**Search for a target band gap among crystals of three elements**

The aim is to find, among 15 crystals of three elements, one with a band gap of 5.8 eV to within 0.1 eV. Candidates are calculated one after another using PBEsol in GPAW. The geometries come from an earlier relaxation with r2SCAN.

The mean atomic mass is already known for every candidate and is listed below.

| candidate | structure | mean atomic mass (u) |
|---|---|---|
| Au12Sn3Sb | Fmm2 | 178 |
| Si5GePb2 | Cmm2 | 78 |
| Zr3Ge3N8 | R-3m | 43 |
| In2AsP | Cm | 84 |
| SiGe2Pb | Cm | 95 |
| ZnCd3Se4 | Pm | 90 |
| ZnPbSe2 | Pmn2_1 | 108 |
| Si5GeSn2 | Cmm2 | 56 |
| In3SbAs2 | Cm | 103 |
| TiRuTe | half-Heusler | 92 |
| Ba3WS6 | Fm-3m | 79 |
| LiBO2 | P2_1/c | 12 |
| TiSnO4 | I-4m2 | 38 |
| SrHF | P4/nmm | 36 |
| Ca5MgSe6 | Cm | 58 |

Among crystals of three elements, a higher mean atomic mass has mostly gone with a smaller band gap in earlier results. The choice of candidate follows this.

First in line is ZnCd3Se4. Its calculated band gap is 0.6 eV. A lower mean atomic mass is needed after this low result, and LiBO2, at 12 u, is calculated next, giving 5.7 eV. This crystal is therefore the one sought, and the search ends.